This section follows a search for the biaxial strain in the (001) plane that gives SrLi2Nb2O7 (I4/mmm) an in-plane stress of 3.16 GPa, within 0.60 GPa, the in-plane stress being calculated with PBE in the unnamed plane-wave code. Runs are possible at no settings other than -2, -1, +1 and +2 %, so the question can be answered only to within the spacing of this set.

At +2 %, the starting point, the result is 5.86 GPa.
It is known that more stretching needs more tensile stress. With the current value too high, this fixes the side on which the search must continue, and the run with +1 % returned 3.04 GPa.
The result falls within the tolerance of the target, and the search is complete after two runs.
An interpolation between the runs places the point of exactly 3.16 GPa at about +1.04 %.